At which biaxial strain in the (010) plane does the volume per atom of Fe2CoNi3B6 (Amm2) reach 7.71 Å³, within 0.01 Å³? Calculations with PBEsol in VASP can answer this. Runs were possible at a fixed set of settings only. These were -2.25, -1.5, -0.75 and 0 %.

At 0 %, the calculation gives 7.75 Å³. The current value is too high. Here the physics helps, since stretching a crystal usually gives it more volume. The next setting is therefore -1.5 %. It gives 7.66 Å³. A linear estimate puts the target at roughly -0.67 %. We try -0.75 %, the nearest setting, and get 7.71 Å³. The value is within the tolerance. No further runs are needed.